The target is a surface energy of 2.20 J/m², with a tolerance of 0.08 J/m², among 13 films with (11-20) faces. Each candidate is calculated separately with MACE-MPA-0 in MACE 0.3.16.

Earlier calculations give the mean nearest-neighbour distance for every candidate, listed below.

| candidate | crystal structure | film | mean nearest-neighbour distance (Å) |
|---|---|---|---|
| ScTaN2(11-20) | P6_3/mmc | 6.1 Å | 2.093 |
| CdS(11-20) | wurtzite | 10.3 Å | 2.534 |
| Zn2SeS(11-20) | R3m | 7.9 Å | 2.343 |
| SnSe2(11-20) | P6_222 | 10.0 Å | 2.547 |
| Ga4CdAs4Se(11-20) | R3m | 4.1 Å | 2.458 |
| AuPdSn2(11-20) | P-3m1 | 6.2 Å | 2.745 |
| AlCo(11-20) | R-3m | 5.4 Å | 2.402 |
| KMgAs(11-20) | P6_3mc | 8.9 Å | 2.859 |
| TiMoN2(11-20) | P-6m2 | 8.5 Å | 2.054 |
| SiSnC2(11-20) | P6_3mc | 8.4 Å | 1.925 |
| VSiC2(11-20) | P3m1 | 7.8 Å | 1.861 |
| TaNbCN(11-20) | P3m1 | 7.4 Å | 2.143 |
| Al2AsP(11-20) | P3m1 | 6.0 Å | 2.359 |

The choice follows a trend seen in earlier results for films with (11-20) faces: those with a larger mean nearest-neighbour distance mostly have a lower surface energy. For Ga4CdAs4Se(11-20), the first candidate, the result is 0.43 J/m². Too low. The next candidate is VSiC2(11-20), whose mean nearest-neighbour distance is smaller at 1.861 Å, and it gives 2.12 J/m². With this result inside the tolerance, the search is complete after two runs.